The task is to find which of 11 crystals of four elements has a density of states near the Fermi level of 0.28 states/eV per atom, within 0.01 states/eV per atom. The density of states near the Fermi level is calculated for one candidate at a time, with PBEsol in Quantum ESPRESSO. Before these calculations, the structures were relaxed with rev-vdW-DF2, which is not the method used for the values themselves. The table below gives the mean atomic mass of each candidate, which is already known.

| candidate | structure | mean atomic mass (u) |
|---|---|---|
| PtW2Te4Se2 | P3m1 | 137 |
| TaMoSeS3 | P3m1 | 75 |
| Si4SnPbC4 | P3m1 | 49 |
| CdCuH2F2 | Cmmm | 36 |
| VMoP2I2 | P-6m2 | 77 |
| WSnTe3Se | P3m1 | 127 |
| Ti2PtTe4Se2 | P3m1 | 107 |
| Cr2PtTe4Se2 | P3m1 | 107 |
| CdCu2PbO4 | P4mm | 64 |
| GaGe2SbTe5 | P3m1 | 108 |
| CdHgH2F2 | Cmmm | 59 |

Since earlier results for crystals of four elements show that a higher mean atomic mass mostly comes with a higher density of states near the Fermi level, we choose the next candidate with this in mind.

We start with VMoP2I2 and obtain a density of states near the Fermi level of 0.90 states/eV per atom. Since the result is above the target, we turn to a crystal with a lower mean atomic mass, namely CdCuH2F2 (36 u). It gives 0.24 states/eV per atom. Taking the last two results as points on a straight line places the target at a mean atomic mass near 38 u. With 49 u, Si4SnPbC4 is the nearest remaining candidate. It gives 0.19 states/eV per atom. The result for Si4SnPbC4 moved away from the target, against the rule of thumb, so the mean atomic mass is not all that counts. The search continues nonetheless. Since the result is below the target, we turn to a crystal with a higher mean atomic mass, namely CdCu2PbO4 (64 u). It gives 0.28 states/eV per atom. This crystal satisfies the target of 0.28 states/eV per atom, which ends the search.